The task is to find the biaxial strain in the (100) plane that brings the minimum direct gap of LiInO2 (I4_1/amd) to 2.46 eV, within 0.01 eV, using PBEsol in Quantum ESPRESSO. Here the choice is fixed in advance: a run is possible at 0, +1.2, +2.4 and +3.6 % and at no other setting.

At +1.2 %, the first calculation comes out at 2.52 eV.

Too high, then. With a single point there's no telling which direction helps, so we try +2.4 % and get 2.46 eV. Here the result is inside the tolerance, and the search is done after two runs.